# The band gap on the k-point mesh of crystals of space group Pnma and the search for a wanted value

The aim of this search is to find which of 12 crystals of space group Pnma has a band gap on the k-point mesh of 5.1 eV, within 0.1 eV. The band gap on the k-point mesh is calculated with PBE+U in VASP 6.6.1 for one candidate at a time. A gap below 0.1 eV counts as zero.

Earlier calculations give the formation energy for each candidate, as shown in the following table.

```
candidate  formation energy (eV/atom)
RbNa2FeO3                       -1.69
EuPtSn                          -0.87
GdNiPb                          -0.39
MgMnSiO4                        -2.92
EuAgHg                          -0.40
LiNiAsO4                        -1.83
KNa2MnO3                        -1.74
KMnAg2O3                        -1.04
GdAlO3                          -3.68
EuGaBi4                         -0.25
CoSO4                           -1.75
MnNiSiO4                        -2.33
```

Among crystals of space group Pnma, earlier results show that those with a higher formation energy mostly have a smaller band gap on the k-point mesh. This trend guided the choice of candidates.

As a starting point, KMnAg2O3 is calculated, giving a band gap on the k-point mesh of 0.0 eV. This is too low, so a crystal with a lower formation energy is tried next: GdAlO3, whose formation energy is -3.68 eV/atom. It gives 5.0 eV. This crystal is therefore the one that was sought, found after two runs.